The task is to find the shear strain between [010] and [100] at which BiSbTe2Se (Pm) has a mean nearest-neighbour distance of 2.956 Å, to within 0.001 Å. The calculations use PBE+D3(BJ) in the unnamed plane-wave code. The choice of settings is limited to 0, +1.5, +3 and +4.5 %.

We start at 0 % and obtain 2.963 Å. The first result, taken at an end of the range, was too high. This leaves only one direction open. Running with +1.5 % gives 2.959 Å.

A straight line through the last two points hits the target at about +2.6 %. At +3 %, the closest available, we obtain 2.955 Å. The value is close enough to the target, so the search ends after three runs.

The table gives each of these runs in the order in which they were carried out.

| strain (%) | mean nearest-neighbour distance (Å) |
|---|---|
| 0 | 2.963 |
| 1.5 | 2.959 |
| 3 | 2.955 |